I searched for the pressure at which the volume per atom of Cu2O (Pn-3m) comes to 11.542 Å³, with a tolerance of 0.070 Å³, running PBEsol in VASP. The only settings I can do runs at are 0, 5, 10, 15 and 20 GPa.

At 20 GPa the first calculation gives 11.239 Å³. The result so far is too low, and pressure lowers the volume per atom. That points to 15 GPa, and the run there gave 11.512 Å³. That falls inside the tolerance, and the search took two runs in total.